The aim is to identify, from 11 crystals with the rutile structure, a crystal whose lattice parameter a equals 4.699 Å with a tolerance of 0.030 Å. Candidates are calculated one after another with CHGNet 0.3.0 in the chgnet package.

The table below lists the previously known mean atomic mass of each candidate.

```
candidate  mean atomic mass (u)
GeO2                      34.88
Zr2N                      65.48
Ti2N                      36.58
TiS2                      37.33
RuS2                      55.06
FeF2                      31.28
MgF2                      20.77
TiO2                      26.62
PdF2                      48.14
HfO2                      70.16
Hf2N                     123.66
```

The choice of candidates is guided by the observation, from earlier results for crystals with the rutile structure, that a higher mean atomic mass tends to coincide with a larger lattice parameter a.

1. The initial calculation, for Hf2N, returns a lattice parameter a of 5.317 Å.
2. As this exceeds the target, a crystal with a lower mean atomic mass is chosen next: HfO2, with 70.16 u, which gives 4.868 Å.
3. A linear estimate based on the two latest results gives a mean atomic mass of about 50.02 u. The closest remaining crystal, PdF2 (48.14 u), yields 4.751 Å.
4. Joining the two most recent results with a straight line indicates a mean atomic mass of roughly 38.35 u. TiS2, at 37.33 u, is the closest remaining choice and returns 5.827 Å.
5. Contrary to expectation, TiS2 takes the result further from the target. The mean atomic mass is thus not all that matters, and the search proceeds. Since the result lies above the target, the next candidate should have a lower mean atomic mass. The choice is MgF2 (20.77 u), giving 4.691 Å.

The target is reproduced within the tolerance, and this crystal is accordingly selected.